**The share of Ni replaced by Ru at which NiSi2 (fluorite) attains a specified volume per atom**

The volume per atom of NiSi2 (fluorite) is to be brought to 13.3 Å³, within 0.1 Å³, by adjusting the share of Ni replaced by Ru. All runs use PET-OMat-S in UPET. Results can be obtained at 0, 25, 50, 75 and 100 %. Intermediate or additional settings are not available.

The search begins at 75 %, which gives 14.8 Å³.

This is too high. As a single run does not show which direction to take, a second run is made at 25 %. It gives 13.8 Å³.

The change was in the right direction but insufficient. Continuing to 0 % yields 13.3 Å³.

The value is sufficiently close to the target of 13.3 Å³, and the search is complete after three runs.